## Tuning the lattice parameter c of MoP (WC type) by pressure

At which pressure does the lattice parameter c of MoP (WC type) reach 3.195 Å, within 0.001 Å? We answered this with calculations using PET-OMAD-S in UPET. Calculations are available only at 0, 4, 8 and 16 GPa, so the answer is limited to these settings.

We started at 8 GPa, which gives 3.189 Å.

It is known that pressure usually shortens the lattice parameters. As the value so far is too low, the search turned to 0 GPa, where the result was 3.202 Å.

By a linear estimate from the last two results the target lies near 4.3 GPa, so the next run was at 4 GPa, the closest available, giving 3.195 Å.

The result falls within the tolerance, so no further runs are needed. In total the search took three runs.